For MnNi2Sn (Heusler), the strain along [110] under uniaxial stress was sought at which the uniaxial stress equals −1.3 GPa to within 0.2 GPa, using VASP with PBEsol. Of all conceivable settings, runs are possible only at -2, -1, +1 and +2 %.

The first run, at −1 %, gave −0.8 GPa. As the result is too high and more stretching needs more tensile stress, the search was moved accordingly. With −2 %, −1.4 GPa was obtained. The target of −1.3 GPa is thereby met within the tolerance, and the search was stopped. If exactly −1.3 GPa is required, interpolation between the runs gives a setting of about −1.83 %.